Calculations with r2SCAN, performed in VASP for one candidate at a time, are used to find which of 12 crystals of space group Imm2 has a band gap of 1.96 eV to within 0.08 eV.

The table below lists the mean nearest-neighbour distance of the candidates, taken from earlier calculations.

\begin{tabular}{lr}
\hline
candidate & mean nearest-neighbour distance (Å) \\
\hline
Au2GeTe3 & 2.670 \\
GaInCu2O4 & 1.901 \\
AlIn4Sb3P2 & 2.661 \\
TiSiO4 & 1.663 \\
YGa3InN5 & 2.144 \\
SnPb2SeS2 & 2.948 \\
Mg6Zn2Te7Se & 2.681 \\
B5Sb3As2 & 2.142 \\
Ge2Pb5C3 & 2.401 \\
B3Sb2As & 2.143 \\
Al4GaP4N & 2.187 \\
Ag3Sn & 2.921 \\
\hline
\end{tabular}

For crystals of space group Imm2, earlier results indicate that the band gap is mostly smaller where the mean nearest-neighbour distance is larger. This trend is used to choose the next candidate.

The first calculation, for AlIn4Sb3P2, gives 0.35 eV. The value is below the target. A smaller mean nearest-neighbour distance is therefore sought, and B5Sb3As2 (2.142 Å) is calculated next, giving 0.79 eV. Since the result is too low, the search moves to a smaller mean nearest-neighbour distance. The candidate TiSiO4, whose mean nearest-neighbour distance is 1.663 Å, gives 4.41 eV. A straight line through the last two results puts the target at a mean nearest-neighbour distance of about 1.987 Å. Of the remaining candidates, GaInCu2O4 comes closest, at 1.901 Å, and gives 0.83 eV. On the basis of the results so far and the rule that guided the search, the wanted crystal should have a mean nearest-neighbour distance between 1.663 Å and 1.901 Å. None of the remaining untried candidates lies in that range, so the search ends here without a match. The closest result was that of GaInCu2O4, with 0.83 eV.